# Search among crystals that contain selenium for a given band gap

Sought among 13 crystals that contain selenium: a band gap of 2.107 eV, within 0.100 eV. Candidates are calculated one at a time with G0W0@PBE in ABINIT. Prior structure relaxation: PBE. Each candidate with its mean atomic mass, known beforehand:

| candidate | mean atomic mass (u) |
|---|---|
| Zn3Te2Se (P3m1) | 88.39 |
| Y2Se2S (P-6m2) | 73.56 |
| Zn2TeSe (P-4m2) | 84.33 |
| Mg2SeS (P3m1) | 39.91 |
| ZnCd2Se3 (P3m1) | 87.85 |
| Cd3SeS2 (P3m1) | 80.05 |
| ZnSe (zinc blende) | 72.18 |
| CaSe (rock salt) | 59.52 |
| Mg3Se2S (P3m1) | 43.82 |
| Ge2Se3S (C2) | 69.04 |
| Mg3TeSeS (P3m1) | 51.92 |
| Zn3TeSeS (P3m1) | 72.46 |
| Sr2SeS (P4/mmm) | 71.57 |

In earlier results for crystals that contain selenium, mean atomic masses and band gaps mostly move in opposite directions: a higher mean atomic mass usually means a smaller band gap. This guides the choice.

Starting with CaSe: band gap 3.735 eV. The value is above the target, so the next candidate has a higher mean atomic mass. This is Cd3SeS2 (80.05 u), which gives 1.281 eV. A straight line through the last two results gives a mean atomic mass of about 73.14 u. The nearest candidate left, Y2Se2S with 73.56 u, gives 2.090 eV. Match found after three runs: this crystal meets 2.107 eV within tolerance.